A volume per atom of 24.8 Å³, with a tolerance of 0.6 Å³, is to be found among 11 crystals that contain tellurium. Each candidate is calculated separately with SevenNet-l3i5 in SevenNet. The mean atomic mass is already known for every candidate and is listed below.

| candidate | structure | mean atomic mass (u) |
|---|---|---|
| Hg4TeS3 | I-42m | 128 |
| AlAuTe2 | I-42d | 120 |
| Mn4Hg2TeSe5 | P3m1 | 95 |
| BaLaAgTeO6 | F-43m | 61 |
| LiAlTe2 | R-3m | 72 |
| MgZnTeSe | Pmm2 | 74 |
| CdHgTeSe | Pmm2 | 130 |
| YSbTeSe | R3m | 104 |
| ZnCoTeO | R3m | 67 |
| Te5S3 | Pm-3m | 92 |
| Ta4AlTe8 | F-43m | 136 |

Earlier results for crystals that contain tellurium indicate that those with a higher mean atomic mass mostly have a larger volume per atom, and the choice was guided by this.

The search begins with CdHgTeSe. Its volume per atom comes out as 33.5 Å³.

The value is too high. A candidate with a lower mean atomic mass, Te5S3 at 92 u, was calculated next and yields 27.0 Å³.

A linear estimate from the last two results places the target near a mean atomic mass of 79 u. The closest remaining candidate is MgZnTeSe, at 74 u, which gives 28.6 Å³.

For MgZnTeSe, the result went the wrong way despite its mean atomic mass. Other factors besides mean atomic mass clearly play a part, so further candidates are calculated. To bring the result down, BaLaAgTeO6 was tried, having a lower mean atomic mass of 61 u. It gives 15.0 Å³.

Taking the last two results as a straight line, the target corresponds to a mean atomic mass of roughly 70 u. LiAlTe2 (72 u) is the nearest remaining candidate, and 24.9 Å³ is obtained for it.

This is therefore the crystal that was being looked for, with the target of 24.8 Å³ met within tolerance.